The target is a lattice parameter a of 6.1740 Å for Mg2ZnHgS4 (I-42m), within 0.0400 Å. I varied the share of S replaced by Te and calculated each setting with PBEsol+U in VASP. Any run would have to use one of 0, 25, 50, 75 and 100 %.

Starting at 0 %, I got 5.6475 Å.

My first run sat at the very end of the available settings. Its value came out too low. So the search can only move in one direction. I ran 25 % next. The result is 5.8435 Å.

A straight line through the last two runs reaches the target at about 67 %. The nearest available setting is 75 %, which gives 6.1897 Å.

This is close enough to 6.1740 Å. The search ends after three runs.